The question is which biaxial strain in the (111) plane gives HfPtSi (half-Heusler) a density of 11.83 g/cm³, allowing a deviation of 0.01 g/cm³. I answer it with SevenNet, at the SevenNet-l3i5 level. Calculations can be done at -1.5, -0.75, 0, +0.75 and +1.5 % and at no other settings.

The first run, at +0.75 %, gives 11.69 g/cm³.

The value so far is too low. Since stretching a crystal usually lowers its density, I move to -0.75 %, which gives 11.83 g/cm³.

With this value inside the tolerance, the search is complete after two runs.